The question was which of 11 crystals that contain carbon would reach a mean nearest-neighbour distance of 1.81 Å, to within 0.04 Å. To answer it, the mean nearest-neighbour distance was calculated for one candidate after another with vdW-DF3-opt1, using Quantum ESPRESSO.

The following table lists the candidates with their mean atomic mass, which did not need to be calculated.

| candidate | mean atomic mass (u) |
|---|---|
| H5C5N3O (P-1) | 9 |
| CaC2 (C2/m) | 21 |
| MgC2 (C2/m) | 16 |
| Ti2Nb4C3 (P-3m1) | 56 |
| Si3Ge2C (Cmc2_1) | 40 |
| H9C14I (Pnma) | 13 |
| Nb4V2C3 (P-3m1) | 57 |
| BaC2 (C2/m) | 54 |
| SrC2 (C2/m) | 37 |
| SiC (wurtzite) | 20 |
| Zr2Nb4C3 (P-3m1) | 66 |

For crystals that contain carbon, earlier results had shown that a higher mean atomic mass mostly went with a larger mean nearest-neighbour distance. The next candidate was chosen with this in mind. For the first candidate, MgC2, the mean nearest-neighbour distance was 1.58 Å. To bring the value up, a candidate with a higher mean atomic mass was needed. The choice was CaC2, at 21 u, and its result was 1.69 Å. This was too low, so a crystal with a higher mean atomic mass was chosen next: SrC2, whose mean atomic mass was 37 u. It gave 1.75 Å. A linear estimate from the last two results placed the target at a mean atomic mass of about 53 u. The nearest candidate left was BaC2 (54 u), which gave 1.82 Å. This matched the target of 1.81 Å, and the search was stopped.